## Target mean nearest-neighbour distance among crystals of three elements

Task: find which of 12 crystals of three elements has a mean nearest-neighbour distance of 1.93 Å, within 0.03 Å. The mean nearest-neighbour distance is calculated for one candidate at a time with mBEEF in VASP. Candidates and their known mean atomic mass:

```
candidate  structure  mean atomic mass (u)
ScAgO2          R-3m                    46
GeSeS         P4/mbm                    61
Mg2SeS         P-4m2                    40
Hf2Nb4C3        C2/m                    85
Al2CO          P-4m2                    20
Si6Ge5C         P31m                    45
Al4Ni3Rh      P4/mmm                    48
Sn2SeS3         R-3m                    69
ScIn3N4        P-43m                    56
TiTaW2       Heusler                   149
LaLuSe3         Pnma                   110
Li4SnO4         Cmcm                    23
```

Among crystals of three elements, earlier results show that a higher mean atomic mass mostly goes with a larger mean nearest-neighbour distance. This guides the choice of candidates.

The search starts with LaLuSe3, whose mean nearest-neighbour distance comes out as 2.80 Å. This is too high, so the next candidate has a lower mean atomic mass: Al2CO, with 20 u. It gives 1.92 Å. The search stops here, since this crystal matches 1.93 Å.